The task is to find, among 15 crystals of space group R3m, a crystal whose band gap is 0.671 eV. A deviation of 0.050 eV is allowed. The calculations use LDA (VWN) in FLEUR MaX-R8.1, one crystal after another. The atomic positions and cells had already been relaxed with PBEsol.

Each candidate comes with a known mean atomic mass, shown in the table.

| candidate | mean atomic mass (u) |
|---|---|
| ZnPbSeS | 95.90 |
| AgAu4PdSn2 | 154.95 |
| ScGa2InN4 | 44.41 |
| TiSiC2 | 24.99 |
| CsRbSI3Br3 | 96.76 |
| SrZrO3 | 45.37 |
| CdPbSeS | 107.66 |
| ZrSiC2 | 35.83 |
| GaInSb2 | 107.02 |
| Li4CuAuSb2 | 66.47 |
| HfTaVC2 | 86.88 |
| HfSiC2 | 57.65 |
| AlBPN | 20.69 |
| BiAs | 141.95 |
| Tl3AsSe3 | 132.14 |

What do earlier results tell us? For crystals of space group R3m, the band gap is mostly smaller when the mean atomic mass is higher. We pick candidates with this in mind. For ZrSiC2, the first candidate, we get 0.926 eV. The result lies above the target. So we turn to SrZrO3, which has a higher mean atomic mass of 45.37 u. Its value is 3.430 eV. For SrZrO3 the value moved the wrong way. The rule of thumb fails here. The mean atomic mass alone does not decide the result. We continue. We are too high. A crystal with a higher mean atomic mass should help. AgAu4PdSn2 has 154.95 u and gives 0.000 eV. A straight line through the last two results puts the target at a mean atomic mass of about 133.51 u. Of the crystals left, Tl3AsSe3 comes nearest, with 132.14 u. It gives 0.280 eV. Fit a straight line to the last two results. The target then lies at a mean atomic mass of roughly 100.29 u. So we take CsRbSI3Br3, whose mean atomic mass is 96.76 u. It gives 0.662 eV. This is the crystal sought. We found it after five runs.